Which of 14 crystals that contain vanadium has a density of 13.88 g/cm³, within 0.30 g/cm³? To find out, the density was calculated for one candidate after another with MACE-MPA-0 in MACE.

The following table lists the known mean atomic mass of each candidate.

```
candidate  structure  mean atomic mass (u)
VMn2Sn          Ama2                 69.88
HfNb2VC4         R3m                 57.91
VSi3C4          P3m1                 22.91
TaVN2          P-6m2                 64.98
VIrRuGe         P4mm                104.22
Ca2VBiO6        I4/m                 43.61
V4CN3           Pmmm                 32.23
Ti3V5Cr16      P-43m                 51.26
DyVO4       I4_1/amd                 46.24
Ta5VN3            Cm                110.86
VMnBe           Ama2                 38.30
ZrV3N4          Cmmm                 37.51
V2W2CN3         Pmm2                 65.45
VBC2             R3m                 21.44
```

For crystals that contain vanadium, earlier results suggest that a higher mean atomic mass usually goes with a higher density. This trend helped to decide which candidate to try next. The first candidate is ZrV3N4, and its density comes out as 6.55 g/cm³. As this is too low, a crystal with a higher mean atomic mass was needed, and VIrRuGe, at 104.22 u, gives 12.50 g/cm³. Since the result is too low, I moved to Ta5VN3, whose mean atomic mass is higher at 110.86 u, and this gives 14.02 g/cm³. Ta5VN3 meets the target with 14.02 g/cm³, so the search ended after three runs.